### Search among crystals with the rock-salt structure for a target minimum direct gap

Among 10 crystals with the rock-salt structure, one with a minimum direct gap of 11.099 eV, within 0.200 eV, was sought. Each candidate was calculated in turn with HSE06 in Quantum ESPRESSO 7.5. The crystal structures had been relaxed with PBE before these calculations. Known values of mean atomic mass for the candidates are listed below.

| candidate | mean atomic mass (u) |
|---|---|
| ScN | 29 |
| BaO | 77 |
| LiBr | 43 |
| BaS | 85 |
| LiF | 13 |
| MgO | 20 |
| NaF | 21 |
| NaH | 12 |
| AlN | 20 |
| NaBr | 51 |

Among crystals with the rock-salt structure, a higher mean atomic mass mostly went with a smaller minimum direct gap in earlier results, and the search made use of this.

The search began with NaBr, whose minimum direct gap came out as 5.198 eV. Since the value was too low, LiF was calculated next, as its mean atomic mass of 13 u was lower. The result was 11.082 eV. With this, the crystal matching 11.099 eV had been found, after two runs.